The target is a volume per atom of 12.796 Å³ for ScFeBi2O6 (R3), to within 0.010 Å³. The setting varied is biaxial strain in the (0001) plane, and each run uses PBEsol in VASP. The data cover the settings -1, -0.5, 0, +0.5 and +1 % and no others.

The search begins at 0 %, with a result of 12.937 Å³. It is known that stretching a crystal usually gives it more volume. With the current value too high, the next run uses -0.5 % and yields 12.865 Å³. A straight line through the last two runs reaches the target at about -0.98 %. The nearest available setting is -1 %, which gives 12.797 Å³. The search is complete after three runs, since the result lies within the tolerance.